# Adjusting pressure to reach a chosen shortest interatomic distance in Si (diamond)

Task: find the pressure at which the shortest interatomic distance of Si (diamond) reached 2.307 Å, within 0.001 Å. Calculations were run with r2SCAN in the unnamed plane-wave code. Only the settings -2, -1, 0, 0.3, 0.7, 1.5, 1.8, 3, 4.2, 5, 7, 7.5, 9, 10, 15, 18, 30, 45, 50, 60, 75 and 100 GPa were available for runs.

A first calculation at 0 GPa gave 2.357 Å. Result too high. Because pressure usually brings the atoms closer together, the search moved to 1.5 GPa, which returned 2.345 Å. The last two results, joined by a straight line, put the target near 6.25 GPa. The next run was at 7 GPa, the closest available, and gave 2.308 Å. This result was close enough to the target of 2.307 Å, within the tolerance, and the search was finished.